### Search of sheets that contain zirconium for a set value of ionisation energy

This section records a search among 10 sheets that contain zirconium for one with an ionisation energy of 5.78 eV, with a tolerance of 0.03 eV. Candidates are calculated one after another with rev-vdW-DF2 using CP2K. The following table lists the band gap of the candidates, drawn from calculations carried out earlier.

| candidate | form | band gap (eV) |
|---|---|---|
| ZrHf3Se5S3 | single layer | 0.537 |
| ZrHf3SeS7 | single layer | 0.967 |
| ZrHf3S8 | single layer | 1.189 |
| ZrHfS4 | single layer | 1.113 |
| ZrHf3Se6S2 | single layer | 0.547 |
| ZrS3 | single layer | 1.178 |
| ZrHfSe4 | 2 layers | 0.417 |
| ZrHfO4 | 2 layers | 4.385 |
| ZrHf3Se8 | 2 layers | 0.459 |
| ZrSeS | 3 layers | 0.545 |

Earlier results for sheets that contain zirconium show that those with a larger band gap mostly have a higher ionisation energy. This trend, which holds for sheets that contain zirconium, guides the choice of candidates. Beginning with ZrHf3Se6S2, the result is 5.91 eV. The value is too high. A crystal with a smaller band gap is taken next, ZrHfSe4 (0.417 eV), and gives 5.77 eV. The search therefore ends here, after two runs, with this crystal as the answer.